The task is to find, among 11 crystals that contain nitrogen, a crystal whose effective hole mass is 2.58 mₑ to within 0.07 mₑ. Each candidate is calculated in turn with LDA, using CP2K.

Before starting, we gather the minimum direct gap of each candidate from earlier calculations in the following table.

| candidate | structure | minimum direct gap (eV) |
|---|---|---|
| Y2Al5N7 | R-3m | 1.28 |
| GaNO4 | I-4 | 5.04 |
| Y2ScAlN4 | Pmm2 | 1.33 |
| ScAlN2 | P-6m2 | 2.02 |
| Y2AlInN4 | P2/m | 1.48 |
| Al2NCl | Pmn2_1 | 0.82 |
| InBN2 | Pmn2_1 | 1.20 |
| Al2GaInN4 | Pm | 1.79 |
| ScGaN2 | P3m1 | 2.38 |
| Al5GaN6 | P31m | 4.08 |
| Al6PN5 | P-6m2 | 1.62 |

The choice of candidates is guided by earlier results for crystals that contain nitrogen, in which a larger minimum direct gap mostly comes with a larger effective hole mass.

We start with Y2Al5N7, whose effective hole mass comes out as 0.44 mₑ.

The result lies below the target. Following the rule of thumb, we pick a crystal whose minimum direct gap is larger, namely GaNO4 (5.04 eV), and obtain 2.57 mₑ.

With this result the search is over, because this crystal is the one being sought.